The task is to find a crystal with a mean nearest-neighbour distance of 2.4813 Å, within 0.0300 Å, among 11 crystals of space group Pm that contain germanium. The mean nearest-neighbour distance of each candidate is computed separately with PBE in Quantum ESPRESSO 7.5. Each candidate's mean atomic mass, known in advance, is given below.

| candidate | mean atomic mass (u) |
|---|---|
| Ge5SnN8 | 42 |
| CoNi3Si3Ge | 49 |
| SiGePb2O8 | 54 |
| Si5GeN8 | 23 |
| NiPt3Si3Ge | 100 |
| Si2GeSn3N8 | 43 |
| Si3GeSn2N8 | 36 |
| SiGeSn2O8 | 39 |
| HfTa3Si2Ge2 | 115 |
| GeSn2N4 | 52 |
| GeC | 42 |

In earlier results for crystals of space group Pm that contain germanium, crystals with a higher mean atomic mass mostly have a larger mean nearest-neighbour distance. This rule, which applies to crystals of space group Pm that contain germanium, directs the search.

A first calculation, for Si3GeSn2N8, yields a mean nearest-neighbour distance of 1.8000 Å. The result is below target, so a higher mean atomic mass is called for. NiPt3Si3Ge has 100 u and comes out at 2.3955 Å. A straight line through the last two results puts the target at a mean atomic mass of about 109 u. Of the remaining candidates, HfTa3Si2Ge2 comes nearest (115 u). It gives 2.5880 Å. After three runs, the interval for mean atomic mass has narrowed to 100 u to 115 u. This follows from the results and from the rule used to choose each candidate. Since no untried candidate lies in the interval, no further run is made. The closest value found was 2.3955 Å, obtained for NiPt3Si3Ge.